Problem: from 11 crystals that contain aluminium, find a crystal with a bulk modulus of 62.3 GPa (tolerance 6.0 GPa). The bulk modulus is computed with MACE-MPA-0 in MACE 0.3.16 for one candidate at a time.

Earlier calculations have already determined the volume per atom of each candidate. These values are listed here.

```
candidate         structure  volume per atom (Å³)
Sc2AlInS6                R3                 20.59
AlGaInSb3             P-4m2                 31.81
Sc3AlN4                C2/m                 10.77
Ti4Al3Ga               Pmmm                 16.00
AlGaIn5N7               R3m                 14.67
YAlGa2As4                Pm                 26.08
Mn4AlGaB4              Cmmm                  9.15
VAlN2                 P-4m2                 11.02
AlIn3SbP3               R3m                 27.08
BeAl2O4              P2_1/m                 10.64
ScAlO3     cubic perovskite                  9.59
```

For crystals that contain aluminium, earlier results suggest that a larger volume per atom usually comes with a lower bulk modulus, so the choice follows that trend. First, ScAlO3 is calculated, with a bulk modulus of 216.4 GPa. The result is above the target. The next candidate should have a larger volume per atom, and AlIn3SbP3 (volume per atom 27.08 Å³) gives 64.5 GPa. Since this value is within the tolerance of the target, the crystal is the one sought, found after two runs.